Using PBEsol in SIESTA, we calculated the minimum direct gap for one candidate at a time in order to find which of 12 crystals of space group Immm reaches 0.675 eV within 0.070 eV. Earlier calculations provide the mean nearest-neighbour distance of each candidate. These are collected in the following table.

| candidate | mean nearest-neighbour distance (Å) |
|---|---|
| Al2Se3 | 2.5267 |
| BaMg2O3 | 2.1642 |
| K2PdO2 | 2.2619 |
| Si2GeSnO8 | 1.8336 |
| Cd2HgCl6 | 2.5692 |
| Rb2PtS2 | 2.7526 |
| Y2InN3 | 2.3900 |
| Pb3Se2S | 3.0063 |
| Cd2HgF6 | 2.3221 |
| Li2PdO2 | 1.9620 |
| MgPb2TeSe2 | 2.9451 |
| Mg3Te2Se | 2.8382 |

In previous work on crystals of space group Immm, crystals with a larger mean nearest-neighbour distance were found for the most part to have a smaller minimum direct gap. This observation informed the order in which candidates were examined.

The search started with Rb2PtS2, yielding 1.841 eV.

With the result above the target, the search moved to Pb3Se2S, whose mean nearest-neighbour distance is larger at 3.0063 Å, and obtained 0.313 eV.

A linear estimate based on the two latest results puts the target near a mean nearest-neighbour distance of 2.9462 Å. The nearest remaining candidate is MgPb2TeSe2, with 2.9451 Å, which yielded 1.308 eV.

On the basis of the results obtained so far and the rule that guided the search, the sought crystal should have a mean nearest-neighbour distance between 2.9451 Å and 3.0063 Å. None of the untried candidates falls within this range. The closest value found was that of Pb3Se2S, at 0.313 eV.